## Finding the strain along [0001] under uniaxial stress that gives GdGa3O6 (R3) a chosen uniaxial stress

The task is to find the strain along [0001] under uniaxial stress that brings the uniaxial stress of GdGa3O6 (R3) to −3.99 GPa, within 0.50 GPa. Each run is an HSE06 calculation in the unnamed code. Only the settings -2.4, -1.2, +1.2 and +2.4 % are open to us.

We begin at −1.2 %. The result is −2.63 GPa. At this point the value is too high. A known fact helps here: more stretching needs more tensile stress. It points the search toward −2.4 %. The value for −2.4 % is −5.33 GPa. The target of −3.99 GPa is bracketed by −2.4 % and −1.2 %. There is no setting between these two. Neither result is within the tolerance. We report −2.4 % as closest, with −5.33 GPa. A straight line between the two results hits the target at roughly −1.8 %.